To find which of 11 crystals of space group Fm-3m that contain oxygen has a lattice parameter a of 8.1751 Å within 0.0400 Å, calculations with r2SCAN in the unnamed plane-wave code were carried out candidate by candidate. Each candidate's mean atomic mass, known beforehand, is shown below.

\begin{tabular}{lr}
\hline
candidate & mean atomic mass (u) \\
\hline
Ca2ScRuO6 & 32 \\
Ba2RuSnO6 & 59 \\
Sr2HfSnO6 & 57 \\
Sc6In2O & 57 \\
K2TaAsO6 & 43 \\
MnHg2ReO6 & 74 \\
Ba2LaSbO6 & 63 \\
Ba2NbRuO6 & 56 \\
KTi2BiO6 & 44 \\
K2TaNbO6 & 45 \\
BaCaRu2O6 & 48 \\
\hline
\end{tabular}

For crystals of space group Fm-3m that contain oxygen, earlier results indicate that the lattice parameter a is mostly larger where the mean atomic mass is higher. This was taken into account when the candidates were chosen.

First, KTi2BiO6 was calculated, yielding a lattice parameter a of 7.7829 Å. This result is too low, so a candidate with a higher mean atomic mass was taken next: Ba2NbRuO6, with a mean atomic mass of 56 u. It gave 8.1032 Å. A straight line through the last two results indicates a mean atomic mass near 59 u. Among those left, Ba2RuSnO6 (59 u) is nearest and gave 8.1550 Å. This crystal is thus the one that was looked for, and no further candidates were calculated.